# Finding the biaxial strain in the (0001) plane that gives WMoSeS3 (P3m1) a chosen strain normal to the plane

The aim is to find the biaxial strain in the (0001) plane at which WMoSeS3 (P3m1) has a strain normal to the plane of -0.8 %, within 0.2 %. The runs use MACE-MPA-0+D3(BJ) in MACE. The possible settings are -3, -1.5, +1.5 and +3 %. Values between them were not calculated.

The search starts at +3 %. This gives -1.6 %. The result so far was too low. Since a crystal that is stretched in a plane usually gets thinner across it, the next run used -1.5 %. It gave 0.9 %. A linear estimate from the last two runs puts the target near +1.6 %. The closest setting is +1.5 %, which gives -0.8 %. The result lies within the tolerance. No further runs were needed.